Here the pressure is varied until the volume per atom of TiNiSi2Ge2 (C2) comes to 12.54 Å³, allowing 0.08 Å³ either way. Each run is a PBEsol calculation in VASP. The set of settings is fixed at 0, 5, 10 and 20 GPa, and runs outside that set are not possible.

Starting at 5 GPa, the calculation gives 13.58 Å³.
The value so far is too high. Since pressure lowers the volume per atom, the next setting to try is 10 GPa, which gives 13.16 Å³.
Drawing a straight line through the last two points puts the target near 17.4 GPa. I used 20 GPa, the closest available setting, and got 12.50 Å³.
That falls within the tolerance around the target, which ends the search.